## Search among crystals of four elements for a given minimum direct gap

The question is which of 11 crystals of four elements has a minimum direct gap of 2.92 eV, within 0.10 eV. The minimum direct gap is calculated with LDA in GPAW, one candidate after the other. The crystal structures were relaxed with r2SCAN before these calculations. Candidates and their known mean atomic mass:

| candidate | mean atomic mass (u) |
|---|---|
| AlIn2SbP2 (Imm2) | 73.4 |
| AlTlCdTe4 (I-4) | 122.0 |
| SrGeTeO6 (P312) | 42.6 |
| Zn2AlGa3O8 (R-3m) | 35.4 |
| ZnPbSeS (P3m1) | 95.9 |
| SrAlSnH (P3m1) | 58.6 |
| KAlSiO4 (P6_3) | 22.6 |
| AlB3P2N2 (Cm) | 18.7 |
| Ba2TiSnO6 (Fm-3m) | 53.7 |
| LiV4BiO12 (P-1) | 34.0 |
| Mg2TiGeO6 (Cc) | 26.5 |

Among crystals of four elements, a higher mean atomic mass mostly goes with a smaller minimum direct gap. Earlier results show this, and the search uses it. The first candidate is SrGeTeO6. Its minimum direct gap comes out as 3.42 eV. This is too high. So a crystal with a higher mean atomic mass is next: Ba2TiSnO6, with 53.7 u. It gives 2.92 eV. This crystal is the match. The search took two runs.